We want the density of CdHgTeS (P3m1) to come to 6.45 g/cm³, give or take 0.01 g/cm³, by changing the biaxial strain in the (11-20) plane. Each run is a calculation with PET-MAD-S 1.6 in UPET 0.3.1. Only the following settings are available for runs: 0, +0.5, +1 and +1.5 %.

We begin at +1 % and obtain 6.42 g/cm³. Here stretching a crystal usually lowers its density. With the value so far too low, that places the next run at 0 %, and the result there is 6.48 g/cm³.

The linear estimate from the last two runs is about +0.50 %. The nearest setting we can use is +0.5 %, and it yields 6.45 g/cm³. That is within the tolerance, and the search is complete.

The following table gathers each run mentioned above, arranged in the order in which it was made.

| strain (%) | density (g/cm³) |
|---|---|
| 1 | 6.42 |
| 0 | 6.48 |
| 0.5 | 6.45 |